**The strain along [001] under uniaxial stress that brings Ge (diamond) to a chosen volume per atom**

The goal is to find the strain along [001] under uniaxial stress at which the volume per atom of Ge (diamond) comes to 24.100 Å³, give or take 0.020 Å³. The tool for this is PBE, run in VASP. The calculations could be run only at -2, -1, 0, +1 and +2 %.

The first run, at -2 %, gives 23.646 Å³. The value stands too low at this point. Because stretching a crystal usually gives it more volume, the right move is clear. The search goes to -1 %. There it finds 23.754 Å³. Drawing a straight line through the last two results points to about +2.2 %. The closest setting we can use is +2 %. It gives 24.102 Å³. At +2 %, the result is 24.102 Å³. That meets the target of 24.100 Å³. The search took three runs.